Searching crystals of space group Pm for a given transverse speed of sound

Using MACE-MPA-0+D3(BJ) in MACE, we go through 11 crystals of space group Pm one at a time, looking for a transverse speed of sound of 1.964 km/s within 0.090 km/s. Here is the mean nearest-neighbour distance for each candidate, taken from earlier calculations.

| candidate | mean nearest-neighbour distance (Å) |
|---|---|
| ZrHfTi2S8 | 2.484 |
| ZnIn6SiN8 | 2.032 |
| Si3Ge2SnN8 | 1.776 |
| Zn5Hg3O8 | 2.036 |
| MgGa2In2CdO8 | 2.019 |
| AlGa2InSbP3 | 2.418 |
| Cd2Bi2BrClO4 | 2.281 |
| ZrZnAl2N4 | 1.925 |
| Ga4Te2SeS | 2.463 |
| Mg2Zn5CdO8 | 1.990 |
| Zn4Te3Se | 2.554 |

Earlier results for crystals of space group Pm show that those with a larger mean nearest-neighbour distance mostly have a lower transverse speed of sound. We use this to guide the choice.

First up is AlGa2InSbP3, with a transverse speed of sound of 2.568 km/s. That is too high, so next we take a crystal with a larger mean nearest-neighbour distance: Zn4Te3Se, whose mean nearest-neighbour distance is 2.554 Å. It gives 1.919 km/s. Close enough to 1.964 km/s. This crystal is the one we were after.